In this exercise, the share of Ni replaced by Co is varied until the density of NiPt4 (I4/m) lies within 0.004 g/cm³ of 19.562 g/cm³. The density is calculated with PBEsol in VASP. Runs can only be set up at the following settings: 0, 33.3, 66.7 and 100 %.

We start at 0 % and obtain 19.633 g/cm³. Since the starting setting was an extreme one and its result came out too high, the search can only move in one direction. Trying 66.7 % gives 19.562 g/cm³. With this, the result is within the tolerance and we stop after two runs.